# Selecting from crystals of space group R-3m that contain carbon by volume per atom

Among 9 crystals of space group R-3m that contain carbon, we want one with a volume per atom of 12.3 Å³, give or take 0.4 Å³. The calculations use PBE in the unnamed code and treat one candidate per run.

For every candidate, the mean atomic mass is known beforehand and given below.

```
candidate,mean atomic mass (u)
Al3C2,21
Hf4C,145
B3C,11
Be2C3,11
ZnC2,30
Ba2C3,62
Zr2Ti3C5,39
Mo2C3,46
H3C2,5
```

To choose the next candidate, the workflow relies on earlier results for crystals of space group R-3m that contain carbon: in these, a higher mean atomic mass mostly comes with a larger volume per atom.

The first candidate is Ba2C3, and its volume per atom comes out as 18.5 Å³. The result is above the target. We move to a crystal with a lower mean atomic mass, H3C2 at 5 u, and obtain 6.5 Å³. The linear estimate from the last two results is a mean atomic mass of about 33 u. We take ZnC2, the nearest candidate left with 30 u, and obtain 12.4 Å³. This crystal therefore meets the target of 12.3 Å³, and the search is complete after three runs.